# Determination of the strain along [11-20] under uniaxial stress at which CaSi2 (R-3m) attains a prescribed uniaxial stress

It is asked at which strain along [11-20] under uniaxial stress the uniaxial stress of CaSi2 (R-3m) reaches −1.389 GPa, within 0.300 GPa. The question is answered by calculations with PBEsol in the unnamed code. The settings open to calculation are restricted to -2.4, -1.2, +1.2 and +2.4 %.

A first calculation is made at −2.4 %, giving −3.030 GPa. Because the current result is too low and more stretching needs more tensile stress, the search proceeds to −1.2 %. The value found there is −1.441 GPa. At −1.2 %, a value of −1.441 GPa is obtained, which meets the target. In all, two runs were required.